# Screening crystals that contain aluminium for a given minimum direct gap

The aim is to find, among 16 crystals that contain aluminium, one with a minimum direct gap of 3.279 eV, within 0.200 eV. Candidates are calculated one after the other with PBEsol+D3(BJ) in SIESTA.

Each candidate has a volume per atom from earlier calculations. These are listed below.

| candidate | volume per atom (Å³) |
|---|---|
| AlIn2Sb3 (I-4m2) | 32.1 |
| Al5As2P3 (R3m) | 21.2 |
| Al2O3 (R-3) | 8.9 |
| LaAlO3 (cubic perovskite) | 10.6 |
| Al2GaN3 (I-4m2) | 10.7 |
| AlGa2SbAs2 (I-4m2) | 24.4 |
| Al3Sb2As (I-4m2) | 26.6 |
| AlBSbP (P3m1) | 19.0 |
| Al2O3 (R-3c) | 8.5 |
| Al4SbAs2P (Amm2) | 23.5 |
| AlInP2 (P-4m2) | 22.5 |
| MgAl2SiO6 (P-3m1) | 9.7 |
| AlH3 (Pnnm) | 9.5 |
| Al2GaSb2As (P3m1) | 26.5 |
| AlN (zinc blende) | 10.4 |
| Al2BAs3 (I-4m2) | 19.4 |

Earlier results for crystals that contain aluminium show that those with a larger volume per atom mostly have a smaller minimum direct gap. This guides the choice of candidates.

The search starts with Al2GaSb2As, which gives 0.310 eV.

The result falls short of the target. Next comes LaAlO3, whose volume per atom is smaller at 10.6 Å³. Result: 3.549 eV.

A straight line through the last two results puts the target at a volume per atom of about 11.9 Å³. Of the remaining candidates, Al2GaN3 comes nearest (10.7 Å³) and gives 3.385 eV.

The crystal meets the criterion, so no further candidate is needed. Total: three runs.